### Finding the share of Sb replaced by As that gives BSb (zinc blende) a target mean nearest-neighbour distance

We search for the share of Sb replaced by As that brings the mean nearest-neighbour distance of BSb (zinc blende) to 2.26 Å ± 0.01 Å. All runs use PBEsol in Quantum ESPRESSO. The available settings are 0, 25, 50, 75 and 100 %. No other settings can be run.

First run: 75 %, giving 2.11 Å. The value is too low, and the direction is not yet known. A run at 50 % gives 2.14 Å. We go further in the same direction, to 25 %. The result is 2.17 Å. That moved toward the target but fell short. At 0 %, further on, the result is 2.26 Å. The target is met within the tolerance, and the search is complete.